I look for the pressure at which the density of GaAlP2 (R3m) comes to 3.357 g/cm³, within 0.010 g/cm³, using PBEsol in VASP 6.6.1. The available settings are 0, 1.5, 3 and 6 GPa, and I have no runs between them.

I start at 0 GPa, which gives 3.246 g/cm³. Because pressure raises the density and the current value is too low, the next setting to try is 1.5 GPa. It gives 3.301 g/cm³.

The last two runs, joined by a straight line, point to about 3.0 GPa. I take 3 GPa as the nearest setting and obtain 3.354 g/cm³. This falls within the tolerance, so I ended the search.

I collect the runs from this section in the following table, in chronological order.

```
pressure (GPa)  density (g/cm³)
0                         3.246
1.5                       3.301
3                         3.354
```